The task: find which of 14 films that contain oxygen reaches a minimum direct gap of 2.799 eV, within 0.100 eV, calculating one candidate at a time with HSE06 in VASP. Earlier calculations give the mean nearest-neighbour distance of each candidate:

| candidate | crystal structure | film | mean nearest-neighbour distance (Å) |
|---|---|---|---|
| SiGeN2O(010) | Cc | 5.6 Å | 1.662 |
| TaNO(100) | P2_1/c | 9.8 Å | 1.976 |
| ZrGeO4(101) | I4_1/a | 8.8 Å | 1.811 |
| NbAlO4(010) | P2_12_12 | 9.9 Å | 1.851 |
| LiInSi2O6(001) | C2/c | 5.1 Å | 1.678 |
| CaAl2O4(010) | P2_1/m | 5.7 Å | 1.924 |
| In2O3(0001) | R-3c | 9.7 Å | 2.073 |
| Ta2ZnO6(001) | P4_2/mnm | 13.7 Å | 1.913 |
| SnO2(101) | rutile | 8.0 Å | 2.020 |
| KTlO(010) | C2/m | 7.2 Å | 2.388 |
| GaSiO3(11-20) | P-31m | 7.0 Å | 1.744 |
| Ta2O5(001) | C2/c | 8.0 Å | 1.837 |
| La2O3(10-11) | P-3m1 | 11.8 Å | 2.281 |
| SrGeTeO6(11-20) | P312 | 7.6 Å | 1.899 |

Among films that contain oxygen, a larger mean nearest-neighbour distance mostly goes with lower values of minimum direct gap, according to earlier results. The search uses this.

The search starts with SrGeTeO6(11-20): 3.483 eV. The value is too high, so SnO2(101) is tried next for its larger mean nearest-neighbour distance of 2.020 Å. It gives 2.246 eV. The last two results, joined by a straight line, suggest a mean nearest-neighbour distance of about 1.966 Å. Among the rest, TaNO(100) (1.976 Å) is nearest. It gives 2.735 eV. The search therefore ends here with the crystal sought.